Which strain along [0001] under uniaxial stress yields a volume per atom of 12.11 Å³ (within 0.01 Å³) for Na4LiF5 (R-3m)? We answer with SevenNet-l3i5 calculations in SevenNet 0.13.0. Runs are possible at -0.5, 0, +0.5 and +1 %, and at no other setting.

We begin with +0.5 %. The result is 12.07 Å³. The current result is too low. We use the fact that stretching a crystal usually gives it more volume and choose +1 % as the next setting. This run gives 12.11 Å³. This matches the target 12.11 Å³ within the tolerance, so no further run is needed. The search uses two runs.